**The lattice parameter a of Cs2BaZrS4 (P-3m1) as a function of pressure**

Using PBE in GPAW, we look for the pressure at which Cs2BaZrS4 (P-3m1) reaches a lattice parameter a of 4.0692 Å, allowing a deviation of 0.0050 Å. The calculations can only be run at the following settings: 0, 0.5, 1 and 2 GPa.

We start at 0 GPa and obtain 4.1243 Å.

Our current result is too high. We know from physics that pressure usually shortens the lattice parameters. This points to 0.5 GPa as the next setting, and the calculation gives 4.0956 Å.

A linear estimate based on the last two runs places the target at roughly 0.96 GPa. At 1 GPa, the closest setting we can use, the result is 4.0706 Å.

This agrees with the target within the tolerance, which concludes the search.